Let us find, among 13 crystals that contain nitrogen, one whose minimum direct gap is 1.312 eV within 0.080 eV. We calculate the candidates one by one with RPBE in SIESTA. All crystal structures were first relaxed with PBE, and the calculations were then done on those structures.

For every candidate the mean atomic mass is already known. Here it is:

| candidate | mean atomic mass (u) |
|---|---|
| Hf3N4 (Fd-3m) | 84 |
| Al2Ga5N7 (R-3m) | 36 |
| Si3Ge3N8 (R-3m) | 30 |
| AlGa5In2N8 (P3m1) | 45 |
| ScInN2 (R-3m) | 47 |
| Ba3SbN (P6_3/mmc) | 110 |
| ScAlN2 (R-3m) | 25 |
| Al3GaIn2N6 (P31m) | 39 |
| Ga3In3B2N8 (P3m1) | 43 |
| Y5Al2N7 (R-3m) | 43 |
| BN (wurtzite) | 12 |
| Zr3N4 (Fd-3m) | 47 |
| Sc3InN4 (P-6m2) | 38 |

For crystals that contain nitrogen, earlier results show the mean atomic mass and the minimum direct gap mostly moving in opposite directions, so a higher mean atomic mass suggests a smaller minimum direct gap. That guides our choice.

We start with ScAlN2, which gives 1.586 eV. That's above the target. Next is Al2Ga5N7, whose mean atomic mass is higher at 36 u, and it gives 1.475 eV. Too high a result points to a higher mean atomic mass, and Sc3InN4, at 38 u, is calculated next, yielding 1.290 eV. The result is close enough, so the search can stop here with this crystal.